Task: find the strain along [1-100] under uniaxial stress at which the uniaxial stress of Si9Ge (R3m) reaches -2.0 GPa, within 0.3 GPa. Each trial is a Tersoff calculation in LAMMPS 22 Jul 2025. You may choose from -2, -1, +1 and +2 %, and no other settings are possible.

At +1 %, the first run gives 1.4 GPa. So far the result is too high, and it is known that more stretching needs more tensile stress. The search therefore continues with -1 % and obtains -1.4 GPa. Further along the same way, at -2 %, the result is -2.8 GPa. The search ends without a match. The settings -2 % and -1 % are next to each other among those available, and -2.0 GPa falls between their results, but neither result is within the tolerance. The nearest is -1 % at -1.4 GPa, and a linear interpolation puts the target at roughly -1.4 %.